## Search among crystals of space group C2/m for a target shear modulus

Using PET-MAD-S 1.6 in UPET, we searched among 10 crystals of space group C2/m for one whose shear modulus is 42.8 GPa, allowing a deviation of 4.0 GPa, and calculated the candidates one by one. Earlier calculations have already given the mean nearest-neighbour distance for every candidate, and these values are collected in the following table.

| candidate | mean nearest-neighbour distance (Å) |
|---|---|
| HfTiMo2S8 | 2.435 |
| LaPb2PS6 | 2.439 |
| HfTiPt2S8 | 2.427 |
| Pb4TeSeS2 | 3.046 |
| Ge6TeSe5 | 2.646 |
| Zr2Ti3N5 | 2.142 |
| Ti2WSi6 | 2.613 |
| Si3Sn | 2.406 |
| ScBP2 | 2.080 |
| InCuTe2 | 2.850 |

Since earlier work on crystals of space group C2/m found that a larger mean nearest-neighbour distance usually accompanies a lower shear modulus, the candidates were chosen with this in mind. Our starting point was LaPb2PS6, for which the calculation gave 12.0 GPa. The result was too low. We therefore chose a candidate with a smaller mean nearest-neighbour distance, Zr2Ti3N5 with 2.142 Å, and obtained 142.4 GPa. Drawing a straight line through the two most recent results points to a mean nearest-neighbour distance of roughly 2.369 Å. Among the candidates left, Si3Sn lies closest, at 2.406 Å, and its calculation returned 43.1 GPa. The search therefore stopped with this crystal as the one being looked for.